The question is at which share of Ga replaced by Al the lattice parameter a of Ga2SbAs (P3m1) reaches 4.1633 Å, within 0.0010 Å. I answered it with PET-MAD-S 1.6 calculations in UPET. Keep in mind that runs are only possible at 0, 12.5, 50, 75 and 100 %, so the answer has to be one of those settings.

The first run, at 50 %, gives 4.1669 Å.

That's too high, and from one run there's no telling which way to go, so the second run is at 0 %. It gives 4.1597 Å.

Drawing a straight line through the last two results puts the target at roughly 25 %. The closest available setting, 12.5 %, gives 4.1634 Å.

That's within the tolerance, so the search is done.